Volume per atom of ZnS (zinc blende) as a function of share of Zn replaced by Hg

The target is a volume per atom of 24.443 Å³ for ZnS (zinc blende), within 0.400 Å³. The setting to vary is the share of Zn replaced by Hg. Each run uses MACE-MPA-0 in MACE. The choice of setting is limited to 0, 25, 50, 75 and 100 %.

The first run is at 75 %. It gives 25.175 Å³. Too high. One point cannot show the direction. We try 25 % and get 21.773 Å³. The target is between the values at 25 % and 75 %. We try 50 % and get 23.390 Å³. Settings 50 % and 75 % are neighbours. The target 24.443 Å³ lies between their results. Neither result is close enough. 75 % comes closest, with 25.175 Å³. On a straight line between the two, the target is reached at about 65 %.